Here I determine, with CHGNet 0.3.0+D3(BJ) calculations in the chgnet package, the biaxial strain in the (001) plane at which SrCaTi2O6 (Cmcm) has a volume per atom of 11.477 Å³ within 0.020 Å³. Runs were possible only at -1, 0, +1 and +2 %, so the answer is limited to these settings.

Starting at 0 %, I get 11.608 Å³. Because stretching a crystal usually gives it more volume and the current value is too high, the next setting to try is −1 %. It gives 11.481 Å³. With this, the search is done. The result is within the tolerance, and it took two runs.